Finding the strain along [111] under uniaxial stress that gives Cu (fcc) its wanted volume per atom

At which strain along [111] under uniaxial stress does the volume per atom of Cu (fcc) reach 11.995 Å³, within 0.009 Å³? Calculations with EAM in LAMMPS 22 Jul 2025 answer this. The available runs use 0, +1, +2 and +3 %, and nothing lies in between.

We start at 0 % and obtain 11.810 Å³. So far the value is too low. We know that stretching a crystal usually gives it more volume. This points to +1 % as the next setting, and it yields 11.867 Å³.

A straight line through the last two runs reaches the target at about +3.2 %. The nearest available setting is +3 %, and it gives 11.993 Å³. This meets the target of 11.995 Å³ within the tolerance, after three runs in total.